The question addressed is which strain along [010] under uniaxial stress gives CaTi2O4 (Cmcm) a volume per atom of 10.95 Å³ to within 0.01 Å³. The answer comes from a series of PET-OMat-S calculations in UPET. No runs can be made between the listed settings, which are -1.6, -0.8, 0, +0.8 and +1.6 %.

The initial run is made at -0.8 % and returns 10.91 Å³. The value obtained so far is too low. Because stretching a crystal usually gives it more volume, the search moves to +0.8 %, which gives 10.98 Å³.

Following a straight line through the previous two runs, the target should lie near +0.11 %. The nearest setting that can be used is 0 %, and it yields 10.95 Å³. The value is close enough to the target, and the workflow ends the search at this point.